## A prescribed volume per atom for Co4Si3Ge (R3) and the biaxial strain in the (0001) plane required to reach it

The aim is to find the biaxial strain in the (0001) plane that brings the volume per atom of Co4Si3Ge (R3) to 11.13 Å³, within 0.01 Å³. This is done by a sequence of calculations with PBE in GPAW. The settings open to calculation are restricted to -2.25, -1.5, -0.75 and 0 %.

The first run, at -0.75 %, gives 11.22 Å³. The value obtained so far is too high. Since stretching a crystal usually gives it more volume, the next run is made at -1.5 %, which gives 11.12 Å³. This value lies within the tolerance of the target, so the search is concluded after two runs. If the runs are interpolated, exactly 11.13 Å³ corresponds to about -1.425 %.